Using SIESTA with PBEsol+D3(BJ), we look for the share of Se replaced by Te at which the mean nearest-neighbour distance of CaSe (rock salt) comes to 3.06 Å, to within 0.01 Å. Sampling is restricted to 0, 25, 50, 75 and 100 %, with nothing in between.

A first calculation at 0 % returns 2.90 Å.

A first run at the outermost setting fell short, giving a value that was too low. Settings on the opposite side are all that remain. At 50 %, the result is 3.01 Å.

A straight line through the last two runs reaches the target at about 73 %. The nearest available setting, 75 %, gives 3.06 Å.

The target of 3.06 Å is met within the tolerance, and the search is complete after three runs.